Which of 10 crystals of space group P3m1 that contain phosphorus had a density of 4.0 g/cm³, within 0.1 g/cm³? To find out, we calculated the density of one candidate at a time, using MACE-MPA-0+D3(BJ) in MACE.

We already had the mean atomic mass of all candidates, as shown in the table below.

\begin{tabular}{lr}
\hline
candidate & mean atomic mass (u) \\
\hline
AlGaAsP & 50.65 \\
Ga2AsP & 61.34 \\
AlIn2AsP2 & 65.58 \\
In4Sb2AsP & 101.09 \\
In4SbAs2P & 95.23 \\
GaBPN & 31.38 \\
In2AsP & 83.88 \\
Zn2PI & 72.16 \\
Al2AsP & 39.96 \\
Al2GaAsP2 & 43.43 \\
\hline
\end{tabular}

Our choice was guided by earlier results for crystals of space group P3m1 that contain phosphorus. In those, a higher mean atomic mass had mostly come with a higher density.

As the first candidate we took In4Sb2AsP. The result was 5.4 g/cm³. Too high. We moved to a crystal with a lower mean atomic mass and chose AlIn2AsP2, at 65.58 u. Its result was 4.4 g/cm³. A straight line through the last two results gave about 51.38 u for the mean atomic mass we needed. The closest candidate still available was AlGaAsP, at 50.65 u, and it gave 3.9 g/cm³. The value lay within the tolerance, so this crystal was the one, and the search was complete after three runs.